Finding the strain along [0001] under uniaxial stress that gives SrCa2P2O8 (R-3m) its target band gap

The question for SrCa2P2O8 (R-3m) is at which strain along [0001] under uniaxial stress its band gap reaches 6.167 eV, within 0.006 eV. We answer it with r2SCAN+rVV10 calculations in VASP. For this study, runs are limited to 0, +1.2, +2.4 and +3.6 %, with nothing in between.

First up is +3.6 %, giving 6.052 eV.

Run one was already at the end of the range, and the value was too low. That leaves one direction to go, so the next run used +1.2 %. Result: 6.131 eV.

A straight line through the last two runs reaches the target at about +0.1 %. The nearest available setting is 0 %, which gives 6.169 eV.

The search ends here, since this is within the tolerance. Total: three runs.